Matching a required ionisation energy among films with (001) faces

Which of 12 films with (001) faces has an ionisation energy of 5.97 eV, within 0.20 eV? The ionisation energy is calculated with HSEsol in VASP 6.6.1 for one candidate at a time. Relaxation of the crystal structures had been done with PBE before the present calculations. The table below lists the band gap of each candidate, taken from calculations made earlier.

```
candidate      crystal structure                     film  band gap (eV)
MgHf2O5(001)                Cmcm                   10.5 Å           4.96
SiGe(001)                   Pnma         10.3 Å, H-capped           1.27
ScInN2(001)                    –   9 Å, In at the surface           1.21
YScN2(001)                     –    9 Å, Y at the surface           1.00
Si5S2O8(001)                   –    9 Å, S at the surface           4.07
ScN(001)                       –   9 Å, Sc at the surface           1.01
TiO2(001)               P4_2/mnm                    8.9 Å           3.98
Ba2Sr3O5(001)                  –  13 Å, Ba at the surface           2.17
MgGeO3(001)                 C2/c                   10.3 Å           3.75
Sr3Mn2O5(001)                  –  13 Å, Mn at the surface           1.97
Si5Te2O8(001)                  –   9 Å, Te at the surface           2.43
ZrTiO4(001)                 P2/c                   10.3 Å           3.78
```

Earlier results for films with (001) faces show that those with a larger band gap mostly have a higher ionisation energy. This relation guides the choice among the candidates.

1. The search starts with MgGeO3(001), which gives 7.92 eV.
2. This is too high, so a crystal with a smaller band gap comes next: Ba2Sr3O5(001), with a band gap of 2.17 eV. It gives 3.21 eV.
3. Too low a result calls for a larger band gap. The choice falls on Si5Te2O8(001), whose band gap is 2.43 eV, and it gives 6.31 eV.

After three runs, the search closes without a crystal of the required kind. The rule applied throughout, together with the values obtained, points to a band gap between 2.17 eV and 2.43 eV, yet no remaining candidate lies in that range. Of the computed crystals, Si5Te2O8(001) comes nearest, with 6.31 eV.